### Choice of biaxial strain in the (110) plane for a target mean nearest-neighbour distance of IrRuO4 (P-42_1m)

Target: a mean nearest-neighbour distance of 1.912 Å for IrRuO4 (P-42_1m), within 0.003 Å. The biaxial strain in the (110) plane is varied, and each run is calculated with PBEsol in VASP. Only the settings -3, -1.5, 0, +1.5 and +3 % are accessible to the calculations.

At +3 %, the first run yields 1.971 Å. The result so far is too high. The search continues on the side indicated by the fact that stretching a crystal usually moves its atoms apart, with +1.5 % giving 1.960 Å. The direction was right, the step too short. A run further on, at 0 %, gives 1.946 Å. A straight line through the last two runs reaches the target at about −3.6 %. The nearest available setting, −3 %, gives 1.913 Å. This lies within the tolerance, and the search is complete.

The runs described above are collected below in the order performed.

| strain (%) | mean nearest-neighbour distance (Å) |
|---|---|
| 3 | 1.971 |
| 1.5 | 1.960 |
| 0 | 1.946 |
| −3 | 1.913 |